## Finding the biaxial strain in the (001) plane that gives MnFeNi6 (P4/mmm) the mean nearest-neighbour distance we want

For MnFeNi6 (P4/mmm), we look for the biaxial strain in the (001) plane that brings the mean nearest-neighbour distance to 2.478 Å, within 0.002 Å. Each run uses MACE-MPA-0 in MACE 0.3.16. We can only run calculations at -0.8, 0, +0.8 and +1.6 %, so those are the settings we have to work with.

Our first try is at 0 %, and it comes out at 2.497 Å.

Right now we are too high. Here the physics helps: stretching a crystal usually moves its atoms apart. That points us to −0.8 %, which gives 2.479 Å. We are within the tolerance now, so we can stop. In total it takes two runs.